Question: at which pressure does the density of MoP (WC type) reach 7.652 g/cm³, within 0.010 g/cm³? Calculations with PBEsol in SIESTA 5.4.2 are used to find out. Calculations are limited to 0, 2, 4, 6 and 8 GPa.

Beginning with 0 GPa, the value comes out at 7.413 g/cm³. Pressure raises the density. With the value too low, that points to 4 GPa as the next setting. Result: 7.536 g/cm³.

The last two runs, joined by a straight line, put the target near 7.8 GPa. Next is 8 GPa, the nearest available, with 7.658 g/cm³. Close enough to 7.652 g/cm³. Stopped after three runs.